We calculate the maximum atomic spin moment of 11 films with (11-20) faces one after another, with PBEsol in VASP, until one lands within 0.08 μB of 2.88 μB. From earlier calculations, the candidates have the following mean nearest-neighbour distances:

```json
[
  {"candidate": "CoNiPd(11-20)", "crystal structure": "P3m1", "film": "6.5 Å", "mean nearest-neighbour distance (Å)": 2.3936},
  {"candidate": "CoPdO2(11-20)", "crystal structure": "R-3m", "film": "5.6 Å", "mean nearest-neighbour distance (Å)": 1.8673},
  {"candidate": "NaPrS2(11-20)", "crystal structure": "R-3m", "film": "6.1 Å", "mean nearest-neighbour distance (Å)": 2.7327},
  {"candidate": "FeMo2(11-20)", "crystal structure": "CdI2 type", "film": "4.3 Å", "mean nearest-neighbour distance (Å)": 2.4987},
  {"candidate": "GdZnSi(11-20)", "crystal structure": "P-6m2", "film": "10.2 Å", "mean nearest-neighbour distance (Å)": 2.5812},
  {"candidate": "KMgNiIO6(11-20)", "crystal structure": "P312", "film": "5.2 Å", "mean nearest-neighbour distance (Å)": 1.9540},
  {"candidate": "LiCrPBr(11-20)", "crystal structure": "P3m1", "film": "3.5 Å", "mean nearest-neighbour distance (Å)": 2.3872},
  {"candidate": "SrMn2P2(11-20)", "crystal structure": "P-3m1", "film": "3.8 Å", "mean nearest-neighbour distance (Å)": 2.3703},
  {"candidate": "CaMn2Sb2(11-20)", "crystal structure": "P-3m1", "film": "4.2 Å", "mean nearest-neighbour distance (Å)": 2.6907},
  {"candidate": "CoPd(11-20)", "crystal structure": "R-3m", "film": "9.2 Å", "mean nearest-neighbour distance (Å)": 2.4804},
  {"candidate": "ZnCoTe2(11-20)", "crystal structure": "R3m", "film": "6.2 Å", "mean nearest-neighbour distance (Å)": 2.4727}
]
```

In films with (11-20) faces, a larger mean nearest-neighbour distance usually comes with a larger maximum atomic spin moment, according to earlier results. The search relies on this. The first candidate is GdZnSi(11-20), with a maximum atomic spin moment of 6.85 μB. That is too high, so the next candidate has a smaller mean nearest-neighbour distance: CoPdO2(11-20), at 1.8673 Å. It gives 1.43 μB. The result stays under the target. The next candidate, KMgNiIO6(11-20), has a larger mean nearest-neighbour distance (1.9540 Å) and gives 0.96 μB. The rule of thumb fails for KMgNiIO6(11-20), whose result lies further from the target. Other factors than the mean nearest-neighbour distance matter too. Since the value is too low, we choose SrMn2P2(11-20), whose mean nearest-neighbour distance is larger at 2.3703 Å. Its result is 2.83 μB. The result matches the target of 2.88 μB within the tolerance. This is the crystal the search looks for.